Screening films with (001) faces for a target electron affinity

The search covers 11 films with (001) faces. The target is an electron affinity of 2.43 eV with a tolerance of 0.20 eV, and each candidate is calculated singly with PW91 in VASP 6.6.1. The crystal structures were relaxed beforehand with PBE.

The starting point is the band gap of each candidate, taken from earlier calculations. The table lists them.

```json
[
  {"candidate": "MgHf2O5(001)", "crystal structure": "Cmcm", "film": "10.5 Å", "band gap (eV)": 3.54},
  {"candidate": "HfO2(001)", "crystal structure": "I4_1/amd", "film": "10.6 Å", "band gap (eV)": 3.52},
  {"candidate": "Na3HF2(001)", "crystal structure": "C2/m", "film": "12.7 Å", "band gap (eV)": 3.86},
  {"candidate": "SnS2(001)", "crystal structure": "Fd-3m", "film": "10.6 Å", "band gap (eV)": 0.90},
  {"candidate": "Al2O3(001)", "crystal structure": "C2/m", "film": "22.0 Å", "band gap (eV)": 2.82},
  {"candidate": "LuScO3(001)", "crystal structure": "C2/m", "film": "17.6 Å", "band gap (eV)": 3.79},
  {"candidate": "OsS2(001)", "crystal structure": "Pa-3", "film": "11.3 Å", "band gap (eV)": 0.38},
  {"candidate": "TiO2(001)", "crystal structure": "rutile", "film": "5.9 Å", "band gap (eV)": 2.68},
  {"candidate": "GeO2(001)", "crystal structure": "P4_12_12", "film": "11.0 Å", "band gap (eV)": 1.86},
  {"candidate": "SiO2(001)", "crystal structure": "P4_12_12", "film": "5.3 Å", "band gap (eV)": 3.27},
  {"candidate": "Ba2HfO4(001)", "crystal structure": "I4/mmm", "film": "20.4 Å", "band gap (eV)": 2.74}
]
```

Earlier results for films with (001) faces show that the band gap and the electron affinity mostly move in opposite directions. This trend guides the choice of candidates. The search starts with Al2O3(001), which gives 3.80 eV. Too high a value calls for a larger band gap. The candidate LuScO3(001), with 3.79 eV, is calculated next and gives 2.37 eV. With this result the sought crystal is found. The search is complete.